The distance to the site's neighbours of MgO (rock salt) depends on the share of Mg replaced by Nb. Using PBEsol in the unnamed code, we search for the setting that brings it to 2.212 Å, within 0.002 Å. Each run must use one of the following settings: 0, 3.7, 6.25 and 12.5 %.

A first calculation is made at 0 %. The result is 2.107 Å.

An extreme setting was tried first. Its result falls short of the target, which leaves settings on one side only. Next: 6.25 %, with 2.215 Å.

Between 0 % and 6.25 % the value passes the target. The setting 3.7 % in this interval is tried next and yields 2.211 Å.

This result lies within the tolerance of the target, and the search ends here.

An interpolation between the runs places the exact value of 2.212 Å at about 4.34 %.